We calculate the density of states near the Fermi level of 10 crystals of space group I4/m that contain molybdenum one by one with PBEsol in VASP until one lands within 0.030 states/eV per atom of 0.891 states/eV per atom. Earlier calculations give the mean nearest-neighbour distance of each candidate, as listed below.

| candidate | mean nearest-neighbour distance (Å) |
|---|---|
| Li4MoO4 | 1.9104 |
| Au4Mo | 2.8170 |
| Ag4Mo | 2.8312 |
| Sr2TiMoO6 | 2.1227 |
| Ni4Mo | 2.5007 |
| Pd4Mo | 2.7014 |
| Pt4Mo | 2.7298 |
| Ba2CuMoSe6 | 2.6376 |
| Cu4Mo | 2.4908 |
| Li4MoH4 | 1.8292 |

Earlier results show a trend within crystals of space group I4/m that contain molybdenum. A larger mean nearest-neighbour distance mostly comes with a higher density of states near the Fermi level, which points to the next candidate. The search begins with Ni4Mo. Its density of states near the Fermi level comes out at 1.018 states/eV per atom. The result exceeds the target. We move to a smaller mean nearest-neighbour distance and take Cu4Mo (2.4908 Å), which yields 0.889 states/eV per atom. This crystal meets the target of 0.891 states/eV per atom, so the search ends after two runs.